Matching a target work function among films that contain silicon

Candidates from a set of 13 films that contain silicon are calculated one at a time with PBE in the unnamed code, until one shows a work function of 4.55 eV within 0.06 eV. Earlier calculations provide the mean nearest-neighbour distance for every candidate, as the following table shows.

| candidate | crystal structure | film | mean nearest-neighbour distance (Å) |
|---|---|---|---|
| Mo2SiGe(100) | P2_1 | 4.9 Å | 2.466 |
| BaSi2(11-20) | CdI2 type | 8.2 Å | 2.762 |
| TiVSi4(010) | Amm2 | 3.5 Å | 2.451 |
| NiRuSiSn(100) | Pmn2_1 | 3.7 Å | 2.374 |
| CoIrSiGe(001) | P2_1 | 9.6 Å | 2.338 |
| CoSi(110) | CsCl type | 9.8 Å | 2.350 |
| ZrWSi2(010) | – | 10 Å, Zr at the surface | 2.522 |
| Ba3Al2Si2(010) | Immm | 7.7 Å | 2.924 |
| ZrHf2Si6(110) | – | 11 Å, Zr at the surface | 2.528 |
| NiPdSi(10-10) | P-62m | 5.3 Å | 2.332 |
| HfTiSi4(110) | F222 | 6.4 Å | 2.479 |
| Zr3RuW2Si3(010) | – | 12 Å, Si at the surface | 2.595 |
| Ru4Si2GePb(100) | – | 10 Å, Pb at the surface | 2.463 |

In earlier results for films that contain silicon, the work function is mostly smaller where the mean nearest-neighbour distance is larger. This guides which candidate we examine next.

A first calculation for NiPdSi(10-10) gives 4.66 eV.

To bring the value down, we select CoSi(110), whose mean nearest-neighbour distance of 2.350 Å is larger, and obtain 4.83 eV.

The result for CoSi(110) moves away from the target, against the rule of thumb, so mean nearest-neighbour distance alone does not determine the outcome. We continue the search. Since the result is too high, the next candidate has a larger mean nearest-neighbour distance. For TiVSi4(010) (2.451 Å), we obtain 4.56 eV.

With this result, the search finds the crystal that matches the target of 4.55 eV.